We want to find the biaxial strain in the (001) plane at which CsCl (rock salt) has a birefringence of -0.0063, give or take 0.0010. To get there, we run PBEsol in Quantum ESPRESSO. We can only run it at -2, -1, 0, +1 and +2 %, so those are the settings to pick from.

The first run, at 0 %, gives 0.0000. The value is above the target, but one run doesn't tell us which way to move. At +2 % we get 0.0121. From a straight line through the last two runs, the target should be around −1.0 %. We run at −1 %, the nearest available setting, and get -0.0066. This is close enough to -0.0063, within the tolerance, so the search is done after three runs.